The maximum zone-centre phonon frequency without LO shift of crystals of space group P-43m and the search for a wanted value

The task is to find one of 11 crystals of space group P-43m whose maximum zone-centre phonon frequency without LO shift is 217.22 cm⁻¹, within 9.00 cm⁻¹. The maximum zone-centre phonon frequency without LO shift is obtained from calculations with PET-OMat-S+D3(BJ) in UPET, made for a single candidate at a time. For each of the candidates, the bulk modulus has been determined in previous calculations. The values are as follows.

<table>
<tr><th>candidate</th><th>bulk modulus (GPa)</th></tr>
<tr><td>Al4SbAs3</td><td>67.3</td></tr>
<tr><td>Cd4Te3Se</td><td>42.8</td></tr>
<tr><td>Zn4TeSe3</td><td>58.1</td></tr>
<tr><td>In4SbP3</td><td>55.7</td></tr>
<tr><td>Mg4Te3Se</td><td>40.5</td></tr>
<tr><td>Hg4Te3Se</td><td>39.6</td></tr>
<tr><td>Mg3HgSe4</td><td>49.5</td></tr>
<tr><td>Al4As3P</td><td>76.0</td></tr>
<tr><td>Mg3PbSe4</td><td>41.9</td></tr>
<tr><td>Zn4Te3Se</td><td>50.5</td></tr>
<tr><td>Ga3InSb4</td><td>46.9</td></tr>
</table>

For crystals of space group P-43m, earlier results suggest a simple guide: a higher bulk modulus usually comes with a higher maximum zone-centre phonon frequency without LO shift. The choice of candidates follows this rule.

The search starts with Hg4Te3Se, and the result is 148.18 cm⁻¹.

Being too low, this points towards a higher bulk modulus. The candidate Mg3HgSe4, with a bulk modulus of 49.5 GPa, gives 301.42 cm⁻¹.

The last two results, read as a straight line, place the target at a bulk modulus of about 44.1 GPa. This points to Cd4Te3Se, the nearest of the remaining candidates at 42.8 GPa, which gives 166.72 cm⁻¹.

On a linear estimate from the last two results, the target corresponds to a bulk modulus of roughly 45.3 GPa. The closest remaining candidate is Ga3InSb4, at 46.9 GPa, which yields 211.18 cm⁻¹.

That agrees with 217.22 cm⁻¹ within the tolerance, so this crystal is the one we were looking for.